Searching crystals that contain aluminium for a given volume per atom

Among 12 crystals that contain aluminium, which one has a volume per atom of 17.19 Å³, within 0.50 Å³? I find out with PBEsol calculations in VASP, one crystal at a time.

I list the known mean atomic mass for each candidate here.

| candidate | structure | mean atomic mass (u) |
|---|---|---|
| AlTlCu | Fmmm | 98.30 |
| Al2Cu | Pmmm | 39.17 |
| Sc6Al3Ga2InN12 | P-1 | 32.21 |
| MnAl2B6 | C2/m | 19.31 |
| NbAl | WC type | 59.94 |
| Ti5Al6Rh | P4/mmm | 42.01 |
| Al8Co3Ru5 | Pmmm | 56.13 |
| Al8Ga2SbAs5P4 | C2 | 48.78 |
| AlRu3 | Fm-3m | 82.55 |
| Al3In5AsP7 | Cm | 59.17 |
| AlGa2N3 | Imm2 | 34.74 |
| Al5Ga3As5N3 | Cm | 47.54 |

Earlier results for crystals that contain aluminium show that those with a higher mean atomic mass mostly have a larger volume per atom. I use this to choose the next candidate.

For Al8Co3Ru5, the first candidate, I get a volume per atom of 12.53 Å³. Too low. The next candidate should have a higher mean atomic mass, so I pick NbAl (59.94 u), which gives 16.91 Å³. This is the crystal I was looking for, so the search ends after two runs.